**Reaching a target mean nearest-neighbour distance in Al (hcp) by varying the biaxial strain in the (0001) plane**

The aim is to find the biaxial strain in the (0001) plane at which the mean nearest-neighbour distance of Al (hcp) reaches 2.8537 Å, within 0.0030 Å. Calculations with PBEsol in GPAW are used to answer this. Runs can be performed at -1, -0.5, 0, +0.5 and +1 %, and at no settings in between.

At 0 %, the first calculation gives a value of 2.8265 Å.

At this point the result is too low. It is known that stretching a crystal usually moves its atoms apart. This points the search toward +1 %, where the value is 2.8556 Å. This meets the target of 2.8537 Å within the tolerance, so the search stops after two runs.